For GaN (zinc blende), the volume per atom is varied until the pressure comes to 4.8 GPa within 0.9 GPa, with each run calculated by revPBE in VASP. The available settings are 10.757, 10.845, 11.215, 11.444 and 11.673 Å³, and runs at settings in between are not possible.

A first run at 10.757 Å³ comes out at 21.7 GPa. The value so far is too high. Because a smaller volume means a higher pressure, the next run uses 11.215 Å³, which gives 12.0 GPa. The linear estimate through the last two points is about 11.555 Å³. At 11.444 Å³, the nearest setting available, the result is 7.9 GPa. Following a linear estimate from the last two results, the target lies near 11.617 Å³, so the next run is at 11.673 Å³. It gives 4.2 GPa. Being within the tolerance, this result concludes the search.